Candidates come from a set of 8 crystals that contain tungsten, and PET-MAD-S 1.6+D3(BJ) calculations in UPET 0.3.1 give the maximum zone-centre phonon frequency without LO shift of each in turn until one reaches 378 cm⁻¹, within 20 cm⁻¹.

For each candidate, earlier calculations supply the mean nearest-neighbour distance, shown in the table that follows.

| candidate | structure | mean nearest-neighbour distance (Å) |
|---|---|---|
| WMoTeS3 | Cm | 2.45 |
| WS2 | P6_3/mmc | 2.41 |
| WMoSe4 | P-6m2 | 2.53 |
| Cu2WSe2S2 | Cmm2 | 2.28 |
| W2MoSeS5 | Cm | 2.42 |
| W2TeSe3 | Imm2 | 2.56 |
| WMoO4 | Cm | 2.01 |
| LiWBiO6 | Imma | 2.00 |

The choice follows a trend in earlier results for crystals that contain tungsten: where the mean nearest-neighbour distance is larger, the maximum zone-centre phonon frequency without LO shift is mostly lower.

For the first candidate, WMoO4, the calculation yields a maximum zone-centre phonon frequency without LO shift of 747 cm⁻¹.

This is too high, so the next candidate has a larger mean nearest-neighbour distance: WS2, at 2.41 Å. It gives 425 cm⁻¹.

The last two results suggest, by a linear estimate, a mean nearest-neighbour distance of about 2.47 Å, so the next candidate is WMoTeS3 (2.45 Å). Its result is 410 cm⁻¹.

A straight line through the last two results puts the target at a mean nearest-neighbour distance of about 2.54 Å. Of the remaining candidates, WMoSe4 comes nearest (2.53 Å) and gives 355 cm⁻¹.

After four runs, the search stops without a crystal that meets the target of 378 cm⁻¹. The trend in the results and the guiding rule point to mean nearest-neighbour distance between 2.45 Å and 2.53 Å. No remaining candidate lies in that interval. WMoSe4 comes closest, with 355 cm⁻¹.